I am looking for a crystal among 11 crystals that contain lithium whose formation energy is -2.419 eV/atom, give or take 0.100 eV/atom. Each candidate is calculated separately with PBEsol+D3(BJ) in GPAW.

For each candidate, the mean nearest-neighbour distance is known from earlier calculations:

```
candidate,mean nearest-neighbour distance (Å)
LiTlC (half-Heusler),2.358
LiGa (Fd-3m),2.633
LiZn (Fd-3m),2.572
LiInC (half-Heusler),2.294
Na3LiO2 (Pn-3m),2.288
Li6NCl3 (P-3m1),2.229
LiAlSi (half-Heusler),2.530
LiHF2 (R-3m),1.360
Li2MgGeO4 (C2/m),1.960
Li2Ga2TeS3 (C2),2.350
Li2ZnGeO4 (C2/m),1.965
```

Earlier results for crystals that contain lithium show that those with a larger mean nearest-neighbour distance mostly have a higher formation energy. I used this to guide the choice. Starting with LiInC, I obtain a formation energy of 0.354 eV/atom. The value lies above the target, which points to a smaller mean nearest-neighbour distance. The next candidate is LiHF2, with 1.360 Å, and it yields -2.375 eV/atom. That matches the target of -2.419 eV/atom, and the search ends after two runs.